The aim here is to find the biaxial strain in the (001) plane at which WO3 (P-42_1m) has a strain normal to the plane of 2.14 %, give or take 0.20 %, using calculations with PBE in GPAW 26.7.0. The choice is limited, as the calculations can be carried out only at -1.5, -0.75, +0.75 and +1.5 %.

The opening run is made at +1.5 % and returns -2.22 %. So far the value is too low. Since a crystal that is stretched in a plane usually gets thinner across it, the next setting to try is +0.75 %, which gives -0.95 %.

A linear estimate from the last two runs points to roughly -1.07 %, so the next run is at -0.75 %, the nearest available, giving 1.09 %. On a straight line through the last two points, the target falls at about -1.52 %. The closest setting we can use is -1.5 %, and it yields 2.14 %. This falls within the tolerance of the target, and the search ends after four runs.